## Setting the density of Cs2AgBiBr6 (Fm-3m) through the pressure

I search for the pressure that gives Cs2AgBiBr6 (Fm-3m) a density of 5.27 g/cm³, within 0.04 g/cm³. The runs use PET-OMAD-S in UPET. The available runs cover 0, 1.5, 3 and 6 GPa, with nothing in between.

The first run, at 0 GPa, gives 5.04 g/cm³. The value so far is too low. Since pressure raises the density, I move to 1.5 GPa, which gives 5.30 g/cm³. This lies within the tolerance, so I stop the search.